Finding a crystal with a set Fermi velocity among crystals that contain cobalt

Which of 9 crystals that contain cobalt has a Fermi velocity of 2.15 ×10⁵ m/s, within 0.10 ×10⁵ m/s? I calculate the Fermi velocity one candidate at a time with PBEsol in Elk.

The table shows the mean atomic mass, which is known for all candidates.

| candidate | structure | mean atomic mass (u) |
|---|---|---|
| MnCo2Si | Heusler | 50.22 |
| GaFeCo2 | Heusler | 60.86 |
| CoRuSi2 | P4/mmm | 54.04 |
| Co2PF | R-3m | 41.96 |
| CoNiSi2 | P4/mmm | 43.45 |
| ZrGaCo2 | Heusler | 69.70 |
| TiInFeCo | F-43m | 69.37 |
| ZrInFeCo | F-43m | 80.21 |
| Co2ReSi | Heusler | 83.04 |

Guide for the choice: in earlier results for crystals that contain cobalt, crystals with a higher mean atomic mass have mostly had a lower Fermi velocity.

1. First, GaFeCo2: 5.86 ×10⁵ m/s.
2. The result is above the target. Next is Co2ReSi, whose mean atomic mass is higher at 83.04 u. It gives 1.57 ×10⁵ m/s.
3. Fitting a straight line to the last two results gives a mean atomic mass of about 80.04 u. The nearest candidate left is ZrInFeCo, at 80.21 u, which gives 2.19 ×10⁵ m/s.

The result is close enough to 2.15 ×10⁵ m/s. I take this crystal as the answer.